The goal is a mean nearest-neighbour distance of 2.533 Å for Al3NiRu (I4mm), with a tolerance of 0.002 Å, and the setting we vary is the pressure. Each run is a PBE calculation in VASP 6.6.1. We can only run the calculation at a fixed set of settings, namely 0, 2.5, 5 and 7.5 GPa.

So first we try 5 GPa. That gives 2.511 Å. The current value is too low. It is known that pressure usually brings the atoms closer together. Following that, the next setting is 0 GPa, with a result of 2.533 Å. This result is within the tolerance, which ends the search.